The question here is which pressure brings the mean nearest-neighbour distance of V2S5 (Cmmm) to 2.259 Å, within 0.001 Å. I ran PBE in VASP to find it. The available runs cover 0, 0.5, 1 and 1.5 GPa and nothing in between.

I start at 0 GPa and get 2.269 Å. With the value too high, I used what is known from physics: pressure usually brings the atoms closer together. That pointed me to 0.5 GPa, and the run gave 2.264 Å.

From a straight line through the last two runs I expect the target near 1.00 GPa, so I go to 1 GPa, the closest available. The result is 2.259 Å. So the answer is 1 GPa, where the value is 2.259 Å, close enough to 2.259 Å. I needed three runs.